# A screen of crystals of three elements by formation energy

Using MACE-MPA-0+D3(BJ) in MACE, we calculate the formation energy of 11 crystals of three elements one by one until one reaches -1.98 eV/atom, within 0.07 eV/atom. The table below lists the volume per atom of each candidate, taken from earlier calculations.

| candidate | structure | volume per atom (Å³) |
|---|---|---|
| YNbO4 | P2/c | 12.468 |
| W3MoS8 | Pmm2 | 17.953 |
| NaSbO2 | C2/c | 15.107 |
| Al2SeS | P-3m1 | 23.125 |
| SnSiO4 | P-3m1 | 22.085 |
| In2Ge4O11 | P-1 | 16.495 |
| MoSeS | R3m | 18.648 |
| AlGaS3 | Pmn2_1 | 22.582 |
| Na2CO3 | P6_3/mmc | 12.487 |
| In3AsP2 | P3m1 | 26.803 |
| In4Te3S | Pm | 33.377 |

Within crystals of three elements, the formation energy has mostly been higher where the volume per atom is larger, according to earlier results. This rule, limited to crystals of three elements, steers the choice of candidates.

For YNbO4, the first candidate, the calculated formation energy is -3.31 eV/atom. The value is too low. A larger volume per atom should help, so SnSiO4 (22.085 Å³) is next. Its result is -2.00 eV/atom. That is within the tolerance of the target, and this crystal is the one we wanted.